Finding the strain along [1-100] under uniaxial stress at which Mo2SeS3 (P3m1) reaches a target minimum direct gap

The task is to bring the minimum direct gap of Mo2SeS3 (P3m1) to 1.365 eV, within 0.005 eV, by changing the strain along [1-100] under uniaxial stress. Each run is an optB88-vdW calculation in CP2K 2026.2. The structures used here come from an earlier relaxation with PBE+D3(BJ). We can only run the calculation at -1, -0.5, 0, +0.5 and +1 %. No other settings are available.

We start at 0 %. The result is 1.317 eV. We are below the target. To find the direction, we also run at −0.5 %. This gives 1.340 eV. A linear estimate puts the target at about −1.04 %. We choose the nearest setting, −1 %. The run gives 1.363 eV. That is within the tolerance, so the search stops here.

All runs described above are listed here in order.

| strain (%) | minimum direct gap (eV) |
|---|---|
| 0 | 1.317 |
| −0.5 | 1.340 |
| −1 | 1.363 |